### Controlling the volume per atom of CuPd (CsCl type) with the biaxial strain in the (110) plane

Using SIESTA with PBE, we search for the biaxial strain in the (110) plane at which the volume per atom of CuPd (CsCl type) equals 14.062 Å³ to within 0.050 Å³. We are restricted here to a fixed set of settings, namely -1.5, 0, +1.5 and +3 %.

A first run at 0 % gives a value of 13.706 Å³.
The result is too low. Physics helps with the next choice here: stretching a crystal usually gives it more volume. Following this, we move to +1.5 %, which gives 13.942 Å³.
Since the last step went the right way without going far enough, we take +3 %, further along. It yields 14.175 Å³.
The search ends without a matching setting. The settings +1.5 % and +3 % are neighbours, and the target of 14.062 Å³ lies between their results, but neither result falls within the tolerance. The closer of the two is +3 %, with 14.175 Å³. A straight line between the two results would reach the target at about +2.3 %.